Calculations with PBEsol in VASP 6.6.1 are used to determine the biaxial strain in the (001) plane at which SiC (zinc blende) has a lattice thermal conductivity at 300 K of 435.80 W/(m K), to within 2.00 W/(m K). Calculations are available only at the following settings: -0.5, 0, +0.5 and +1 %.

At -0.5 %, the initial run returns 484.55 W/(m K). A value that is too high at the very end of the range leaves only one direction open. The search accordingly moves to 0 %, where the result is 471.46 W/(m K). The last two runs, joined by a straight line, point to roughly +1.36 %. At +1 %, the closest setting available, the value is 435.24 W/(m K). The value falls within the tolerance, and the search stops here, having used three runs.